The question is at which strain along [11-20] under uniaxial stress the band gap of BN (P6_3/mmc) reaches 3.30 eV, within 0.01 eV. We answer it with LDA calculations in Quantum ESPRESSO 7.5. Before these calculations, all structures were relaxed with rev-vdW-DF2. The runs can only be carried out at the following settings: 0, +1, +2 and +3 %.

Run 1 is made at 0 %. Result: 3.36 eV. Because the opening run was made at an extreme setting and already gave a value that is too high, the search can only move in one direction. We continue with +2 %, which yields 3.30 eV. That is close enough to the target, and no further run is needed.